Determination of the biaxial strain in the (0001) plane that gives GaInSbP (P3m1) a specified strain normal to the plane

For GaInSbP (P3m1), the biaxial strain in the (0001) plane is sought at which the strain normal to the plane equals 1.194 % within a tolerance of 0.100 %. The strain normal to the plane is calculated with PBEsol using VASP. Calculations are available only at -2.4, -1.2, +1.2 and +2.4 %.

At +1.2 %, the starting point, the calculation gives −0.526 %.

A crystal that is stretched in a plane usually gets thinner across it, as is known. As the value so far is too low, the search continues with −2.4 %, which produces 1.155 %. This lies within the tolerance, and no further runs are required.